This section locates the biaxial strain in the (0001) plane at which the calculated mean nearest-neighbour distance of GaN (wurtzite) equals 1.948 Å, within 0.001 Å. All runs use PBEsol+D3 in GPAW. The accessible settings are restricted to -2.25, -1.5, -0.75 and 0 %.

Starting from −2.25 %, the calculation gives 1.941 Å.

The value obtained so far is too low. It is known that stretching a crystal usually moves its atoms apart, so the search moves to −1.5 % and obtains 1.948 Å.

After two runs, −1.5 % satisfies the target with a value of 1.948 Å.